Which biaxial strain in the (10-10) plane brings the volume per atom of AlBN2 (P3m1) to 8.22 Å³? We accept results within 0.03 Å³. Each run is done with Quantum ESPRESSO at the PBEsol level. The list of possible settings is fixed: -2.4, -1.2, 0, +1.2 and +2.4 %. Runs at other settings are not possible.

The first run, at +2.4 %, gives 8.50 Å³.

So far the result is too high. From physics, stretching a crystal usually gives it more volume. The next setting is chosen on the side this points to. 0 % gives 8.22 Å³.

That is within the tolerance of the target. The search ends here.